This search looks among 12 crystals that contain aluminium for a formation energy of -0.9085 eV/atom within 0.1000 eV/atom. Candidates are taken one by one, and each is calculated with r2SCAN in VASP. The following table collects the volume per atom of the candidates, as obtained in earlier calculations.

| candidate | structure | volume per atom (Å³) |
|---|---|---|
| AlGa2SbAs2 | Imm2 | 24.853 |
| TaNb2Al9 | Immm | 15.680 |
| AlGa4InSb6 | Cm | 29.993 |
| AlOs3 | Fm-3m | 14.111 |
| Al4CoPtIr2 | Cmmm | 13.223 |
| AlGa2In3P6 | Cm | 22.961 |
| Sc3Zn2AlO8 | R-3m | 11.330 |
| BaZrAl2O6 | I-42m | 10.724 |
| AlInBiP | P3m1 | 28.716 |
| AlAgS2 | Amm2 | 21.134 |
| Al3AsP2 | Imm2 | 21.239 |
| AlIn4Sb5 | I-4m2 | 34.012 |

The choice is guided by earlier results for crystals that contain aluminium, in which a larger volume per atom mostly goes with a higher formation energy.

The search begins with AlAgS2, for which the formation energy is -0.7461 eV/atom. The result lies above the target, so we pick TaNb2Al9, whose volume per atom of 15.680 Å³ is smaller. Its result is -0.4505 eV/atom. TaNb2Al9 does not follow the rule of thumb, since its result lies further from the target. So the volume per atom is not all that counts, and the search continues. Because the last result is too high, the next choice is Al4CoPtIr2, a crystal with a smaller volume per atom (13.223 Å³). It gives -0.9421 eV/atom. This crystal meets the target within the tolerance, and no further candidates need to be checked.